Calculations with PBEsol in Quantum ESPRESSO 7.5 are used to find the thickness of a hydrogen-capped film with (10-10) faces at which GeC (wurtzite) has a minimum direct gap of 2.63 eV, within 0.02 eV. The workflow accepts 5.6, 8.4, 11.2 and 14 Å as settings and no others.

The search starts at 14 Å, where the result is 2.43 eV. With the first run at an end of the range and its value too low, only one direction is left to explore. The workflow continues with 11.2 Å: 2.50 eV. The last step went the right way but not far enough. The next run goes further, to 8.4 Å, and gives 2.63 eV. The target of 2.63 eV is met within the tolerance after three runs.